The biaxial strain in the (010) plane at which TiPdSi2 (Pmc2_1) attains a prescribed density

This search seeks the biaxial strain in the (010) plane for which the density of TiPdSi2 (Pmc2_1) equals 5.855 g/cm³ within 0.008 g/cm³. All runs are PET-MAD-S 1.6 calculations in UPET. Only the settings -2, -1, 0, +1 and +2 % are available for calculation.

A first calculation at 0 % gives 5.936 g/cm³.

The last result was too high. The relevant physical fact is that stretching a crystal usually lowers its density. Accordingly, +2 % was chosen next. This run gave 5.853 g/cm³. The deviation from 5.855 g/cm³ is within the tolerance. In total, the search took two runs.